Which of these 8 crystals that contain tin has a band gap of 2.65 eV, within 0.10 eV? We calculate the band gap one candidate at a time, using r2SCAN+D3(BJ) in the unnamed plane-wave code. All geometries come from a prior relaxation with PBEsol.

The mean atomic mass of each candidate is already known:

```
candidate,mean atomic mass (u)
Sn3N4 (Fd-3m),58.9
Na8TiSn3O12 (C2),32.5
MgZnSn2O6 (R3),42.3
Na8Ti3SnO12 (C2),26.6
Na2SnO3 (C2/c),35.4
GeSn2N4 (P2_1/m),52.3
Na4TiSnO6 (C2),29.5
Mg2SiSnN4 (I-4),31.4
```

Earlier results for crystals that contain tin show that a higher mean atomic mass mostly goes with a smaller band gap. This guides the choice.

Run 1 is Na4TiSnO6. The band gap comes out at 3.55 eV.

Above target. Next candidate: Na2SnO3, whose mean atomic mass is higher at 35.4 u. Result: 3.36 eV.

The last two results, on a straight line, point to a mean atomic mass of about 57.4 u. Sn3N4 (58.9 u) is nearest and gives 0.90 eV.

A straight line through the last two results puts the target at a mean atomic mass of about 42.2 u. Of those left, MgZnSn2O6 comes nearest (42.3 u). It gives 2.65 eV.

That matches the target of 2.65 eV. This is the crystal sought.